Calculations with r2SCAN in the unnamed plane-wave code are used to determine the share of As replaced by Sb at which Al2GaAs2P (Cm) attains a band gap of 1.531 eV, to within 0.020 eV. It should be kept in mind that the available settings are restricted to 0, 25, 50, 75 and 100 %, and no calculation can be performed between or beyond them.

Starting at 50 %, one obtains 1.470 eV. This is too low, and since a single run does not show which way to go, a second run is made at 75 %. It gives 1.242 eV. Going the other way, since the last step led away from the target, we try 25 % and obtain 1.519 eV. This lies within the tolerance, and the search ends here.